Among 9 crystals that contain aluminium, a crystal with a minimum direct gap of 1.2 eV, within 0.2 eV, is sought. Each minimum direct gap comes from a DD-PBE0 calculation in VASP, done one candidate after another. Relaxation of the structures had been done with r2SCAN in advance.

The table lists the mean atomic mass of each candidate, which is already known.

```
candidate    structure  mean atomic mass (u)
GaAlSb2         Pmn2_1                  85.1
Al2Ga2SbAs3       Amm2                  67.5
AlInAsP            R3m                  61.9
LaAlO3            R-3c                  42.8
Al4GaN5            I-4                  24.8
Al4SeC2S           I-4                  30.4
Mg2AlAuTe4       I-42m                  97.9
LaAlSe3           R-3c                  80.6
Al2Ga2SbP3        Amm2                  51.0
```

Among crystals that contain aluminium, a higher mean atomic mass has mostly gone with a smaller minimum direct gap in earlier results. The search uses this as a guide.

First, Al4GaN5 is calculated, giving 5.5 eV. LaAlSe3 follows, as its mean atomic mass of 80.6 u is higher and the last result was too high. The result is 1.1 eV. The search is complete, since this crystal's result is within the tolerance.